Search over 12 crystals that contain gallium for a band gap of 0.46 eV, within 0.03 eV. One optB88-vdW calculation per candidate, run in CP2K 2026.2. Structures were relaxed beforehand with PBE+D3(BJ).

The mean atomic mass is already known for every candidate:

```
candidate	structure	mean atomic mass (u)
GaSe	P6_3/mmc	74.3
GaSe	R3m	74.3
GaSe	P-6m2	74.3
Ga2Au2Se3S	P3m1	100.3
GaInTeSe	Cm	97.8
Ga2In2Se3S	P3m1	79.8
GaIn3TeSe3	Cm	97.3
Ga3InSe4	P3m1	80.0
GaInSe2	P6_3mc	85.6
GaSb3Te3Se3	Cm	105.5
Ga2Ag2Se3S	P3m1	78.0
GaAsP2	Cm	51.6
```

The choice of candidates follows a trend seen earlier for crystals that contain gallium. Those with a higher mean atomic mass mostly have a smaller band gap.

1. First candidate: GaSe (R3m), band gap 0.68 eV.
2. Above target. Next is GaInSe2, with a higher mean atomic mass of 85.6 u: 0.33 eV.
3. A linear estimate puts the target at a mean atomic mass of about 81.4 u. Ga3InSe4 comes nearest with 80.0 u and yields 0.46 eV.

That is within the tolerance around the target of 0.46 eV, so this crystal is the answer. The search took three runs.